### The pressure at which MgO (rock salt) reaches a given volume per atom

Goal: the pressure where MgO (rock salt)'s volume per atom comes to 8.12 Å³, within 0.06 Å³. Calculations are done with LDA in the unnamed code. We can run the calculation at -2, -1, 0, 0.9, 2.1, 4.5, 9, 15, 22.5 and 30 GPa only.

At 0 GPa, the first run gives 8.99 Å³. At this point the value is too high. The next setting follows from a known fact: pressure lowers the volume per atom. So we take 4.5 GPa. This gives 8.77 Å³. A linear estimate from the last two runs gives about 17.80 GPa. The closest setting we can use is 15 GPa. The result is 8.35 Å³. A straight line through the last two runs reaches the target at about 20.75 GPa. The nearest available setting is 22.5 GPa. It gives 8.10 Å³. The result is close enough to 8.12 Å³. The search ends after four runs.